This section looks for a formation energy of -1.10 eV/atom among 11 crystals of three elements, with a tolerance of 0.06 eV/atom. Calculations use PBEsol in SIESTA 5.4.2 and are done one by one.

Earlier calculations give the volume per atom for each candidate. These values are listed below.

| candidate | volume per atom (Å³) |
|---|---|
| TaMoSi (P-62m) | 15.09 |
| Al2SbP (R3m) | 24.93 |
| AlRhRu (I4mm) | 13.48 |
| TaSbS5 (I4mm) | 32.29 |
| Zn2SnO3 (P6_3mc) | 13.86 |
| Zr6Ga2Pt (P-62m) | 20.04 |
| GaIn3O6 (R3) | 12.15 |
| Mg4ZnSb (R-3m) | 24.10 |
| MgSn3O4 (P-1) | 17.47 |
| HfMoS3 (P2_1/m) | 17.35 |
| Mg2CdO3 (R3) | 13.33 |

Earlier data on crystals of three elements show a trend. A larger volume per atom mostly comes with a higher formation energy.

The search begins with MgSn3O4. The calculated formation energy is -1.55 eV/atom. This is too low. A crystal with a larger volume per atom is next: Mg4ZnSb, with 24.10 Å³. It gives -0.10 eV/atom. From a straight line through the last two points, the target lies near a volume per atom of 19.53 Å³. We take Zr6Ga2Pt, at 20.04 Å³, and get -0.58 eV/atom. Result: none found. The search rule and the data collected place the volume per atom of the wanted crystal between 17.47 Å³ and 20.04 Å³. Every candidate not yet tried lies outside this range. The closest value was MgSn3O4's, at -1.55 eV/atom.